Among 11 crystals with the rock-salt structure, the aim is to find one whose mean nearest-neighbour distance equals 2.853 Å to within 0.010 Å. Candidates are calculated one after another with MACE-MPA-0 in MACE 0.3.16. The mean atomic mass of each candidate is already known and is listed below.

```
candidate,mean atomic mass (u)
CdTe,120.0
CeS,86.1
BiTe,168.3
MoC,54.0
AsTe,101.3
SnSb,120.2
SmS,91.2
GeSe,75.8
DyBi,185.7
TbSe,119.0
TbTe,143.3
```

For crystals with the rock-salt structure, earlier results indicate that the mean atomic mass and the mean nearest-neighbour distance mostly rise together: a higher mean atomic mass tends to accompany a larger mean nearest-neighbour distance. The choice of candidates follows this.

The calculation for GeSe, taken first, yields 2.831 Å. To raise the value, the next candidate is CeS, with a higher mean atomic mass of 86.1 u. Its result is 2.849 Å. This is the crystal that was looked for, and the search ends.